In this example we had 8 crystals of space group R-3m and wanted to find one with a band gap of 0.576 eV, within 0.100 eV. We calculated the band gap with revPBE in GPAW, one candidate at a time. We did not relax the structures in this step. They had already been relaxed with r2SCAN. We already had the mean atomic mass of all candidates, as shown in the table below.

```
candidate  mean atomic mass (u)
Sr2N                      63.08
Ca2N                      31.39
CaCN2                     20.03
MgCdS2                    50.21
Mo2N                      68.64
KYS2                      48.03
TaCuN2                    68.13
AlCuO2                    30.63
```

Our choice was guided by earlier results for crystals of space group R-3m. In those, a higher mean atomic mass had mostly come with a smaller band gap.

The search started with MgCdS2. The calculation gave 1.499 eV.

Too high. We moved to a crystal with a higher mean atomic mass and chose TaCuN2, at 68.13 u. Its result was 0.547 eV.

TaCuN2 met the target with 0.547 eV. This took two runs in total.